Tuning the mean nearest-neighbour distance of CoRhAs (P-62m) through the pressure

Aim: find the pressure at which CoRhAs (P-62m) has a mean nearest-neighbour distance of 2.418 Å, within 0.001 Å, using MACE-MPA-0 in MACE 0.3.16. The only available settings are 0, 2, 4 and 6 GPa.

Starting at 0 GPa gives 2.424 Å.

Because pressure usually brings the atoms closer together, a value that is too high points to 2 GPa as the next setting. It gives 2.418 Å.

This is within tolerance of the target, so the search ends.